The task is to find the strain along [0001] under uniaxial stress at which Sn4SeS7 (P3m1) has a volume per atom of 23.225 Å³, give or take 0.050 Å³. We use PBE+D3(BJ) in VASP 6.6.1 and try one setting after another. Only 0, +1.5, +3 and +4.5 % are available as settings for the runs, and any answer must be chosen from among them.

We begin with a first run at 0 %, which gives 22.938 Å³. Since the result so far is too low and since stretching a crystal usually gives it more volume, the sensible next step is +1.5 %. Running it gives 23.229 Å³. This is close enough to 23.225 Å³ to count as a match, so no further runs are needed. In total we made two runs.